# Sr2HfTiO6 (P4/mmm): steering its band gap with the pressure

The task is to find the pressure at which Sr2HfTiO6 (P4/mmm) has a band gap of 2.63 eV, within 0.01 eV. Calculations with PBEsol, run in Quantum ESPRESSO 7.5, provide the answer. The available runs cover 0, 3, 6, 9 and 12 GPa and nothing in between.

We start at 3 GPa and obtain 2.53 eV. That is too low, and a single run does not show which way to go, so a second run follows at 0 GPa. It gives 2.49 eV. The value moved away from the target. We turn around and try 6 GPa, which gives 2.57 eV. The result is closer, but not yet at the target, so we continue to 12 GPa and get 2.63 eV. This lies close enough to the target to end the search.